**Searching among films that contain phosphorus for a wanted electron affinity**

Our goal is an electron affinity of 3.80 eV, within 0.05 eV, and the candidates are 10 films that contain phosphorus. Each is calculated separately with PBE using GPAW. It should be kept in mind that the geometries come from a prior relaxation with LDA. The table below lists, for each candidate, the band gap obtained in earlier calculations.

```
candidate,crystal structure,film,band gap (eV)
Ga4BiSbP2(11-20),–,"8 Å, Bi at the surface",0.83
GaP(10-10),wurtzite,13.2 Å,1.32
GaPO4(110),C222_1,9.7 Å,4.09
InCuPI(11-20),R3m,10.3 Å,0.95
Ga2SbP(11-20),–,"8 Å, Sb at the surface",0.88
In3AsP2(11-20),P3m1,8.3 Å,1.29
Ga4SbAsP2(11-20),–,"8 Å, As at the surface",0.97
In3SbP2(110),–,"12 Å, Sb at the surface",0.42
Al2Ga3P5(010),Cm,5.7 Å,0.41
Ga3AsP2(11-20),P3m1,5.8 Å,0.27
```

For films that contain phosphorus, earlier results suggest that the band gap and the electron affinity tend to move in opposite directions: a larger band gap mostly comes with a smaller electron affinity. This guides the choice of candidates.

1. We start with Ga3AsP2(11-20), for which the calculation gives 4.97 eV.
2. Since the value lies above the target, we turn to a crystal with a larger band gap, namely GaPO4(110) with 4.09 eV, and obtain 3.78 eV.

With that, the search is over, since this crystal matches the target within the tolerance after two runs.